Finding the strain along [001] under uniaxial stress that gives ZrNb2Pb3O9 (P4mm) a chosen volume per atom

The question was at which strain along [001] under uniaxial stress the volume per atom of ZrNb2Pb3O9 (P4mm) reached 14.39 Å³, within 0.01 Å³. We answered it with MACE-MPA-0 calculations in MACE 0.3.16. Runs were possible only at -0.8, 0, +0.8 and +1.6 %.

At 0 %, the first run gave 14.44 Å³.

We had a value that was too high. The physics was clear: stretching a crystal usually gives it more volume. So -0.8 % came next. Its result was 14.39 Å³. This was within the tolerance. The search stopped.